### Looking among crystals that contain caesium for one with a given density of states near the Fermi level

Out of 8 crystals that contain caesium, which one has a density of states near the Fermi level of 1.32 states/eV per atom within 0.03 states/eV per atom? Candidates are calculated one at a time with LDA in VASP 6.6.1 to answer this. These calculations start from structures that had already been relaxed with PBEsol. Each candidate comes with a known mean atomic mass, listed here.

```
candidate,structure,mean atomic mass (u)
CsVSb,P4/nmm,101.87
CsLaSi4,Pmmm,64.03
CsBa,C2/m,135.12
CsFeSb,P4/nmm,103.50
CsVCuN2,P-4m2,55.08
CsMnP,P4/nmm,72.94
CsHfSb,P4/nmm,144.39
CsCuBrCl2,Cmcm,69.45
```

Earlier results for crystals that contain caesium show that those with a higher mean atomic mass mostly have a higher density of states near the Fermi level, which helps guide the choice of the next candidate. First up is CsCuBrCl2, with a result of 0.85 states/eV per atom. The value falls short, so the next choice is CsFeSb, whose mean atomic mass of 103.50 u is higher. Its result is 1.31 states/eV per atom. This is the one we were after, which ends the search after two runs.